For InTlS3 (R3m), the biaxial strain in the (0001) plane is varied until the volume per atom reaches 21.91 Å³ within 0.04 Å³. All runs use MACE-MPA-0+D3(BJ) in MACE. The set of permitted settings is limited to -1, 0, +1 and +2 %.

The first run, at +2 %, gives 22.65 Å³. The current value is too high. Since stretching a crystal usually gives it more volume, the next run uses +1 %, which gives 22.41 Å³. The linear estimate from the last two runs is about -1.1 %. The run at -1 %, the closest available setting, gives 21.90 Å³. With this result inside the tolerance, the workflow finishes after three runs.